Finding the biaxial strain in the (0001) plane that gives SiSn (P3m1) a target mean nearest-neighbour distance

For SiSn (P3m1), we look for the biaxial strain in the (0001) plane that gives a mean nearest-neighbour distance of 2.6042 Å within 0.0020 Å, using MACE-MPA-0 calculations in MACE 0.3.16. Runs are possible only at -1.5, 0, +1.5 and +3 %, and the search therefore stays within this set.

We start at 0 % and obtain 2.5760 Å. The current value is too low. Since stretching a crystal usually moves its atoms apart, the search moves to +1.5 %, which gives 2.5927 Å. A straight line through the last two runs reaches the target at about +2.5 %. The nearest available setting is +3 %, and it gives 2.6055 Å. This is close enough to the target of 2.6042 Å, and the protocol ends after three runs.